Search over biaxial strain in the (001) plane for a target band gap of Ge2CSO (Cc)

The biaxial strain in the (001) plane is sought at which the band gap of Ge2CSO (Cc) comes to 1.90 eV, to within 0.01 eV. Runs use MS2 with VASP. Before these calculations, all structures had been relaxed with PBE. Calculations are available only at -1.5, -0.75, 0, +0.75 and +1.5 %.

The first run, at 0 %, gives 1.84 eV.

Below target, direction unknown: a run at -0.75 % gives 1.90 eV. The result lies within the tolerance, and the search stops here.